**A search over the biaxial strain in the (0001) plane for a wanted in-plane stress of WS2 (P6_3/mmc)**

The question here is which biaxial strain in the (0001) plane gives WS2 (P6_3/mmc) an in-plane stress of 3.318 GPa, to within 0.700 GPa. Calculations with PBE+D3(BJ), run in VASP, are used to answer it. Within this protocol, a run can be made at each of -2.4, -1.2, +1.2 and +2.4 %, and at no setting outside this list.

A first calculation at +2.4 % returns 6.665 GPa. The present result is too high, and more stretching needs more tensile stress. This points to -1.2 % as the next setting. There the value comes out at -3.812 GPa. From the last two results a linear estimate of +1.2 % follows. The nearest available setting to this is +1.2 %, which gives 3.480 GPa. With this the target of 3.318 GPa is met within the tolerance, and the search is complete.